Here we search for one setting. What strain along [001] under uniaxial stress brings the density of Ga5InN6 (Cm) to 6.343 g/cm³? We accept any result within 0.006 g/cm³. The runs use SIESTA 5.4.2 with LDA. The available settings are 0, +1, +2 and +3 %. No values in between can be computed here.

First try: 0 %. This gives 6.420 g/cm³. Physics tells us that stretching a crystal usually lowers its density. The value is too high, so we step to +1 %. The result is 6.384 g/cm³. A linear estimate from the last two runs puts the target near +2.1 %. We take the closest setting we have, +2 %. The result is 6.347 g/cm³. This is close enough to the target of 6.343 g/cm³. We stop here.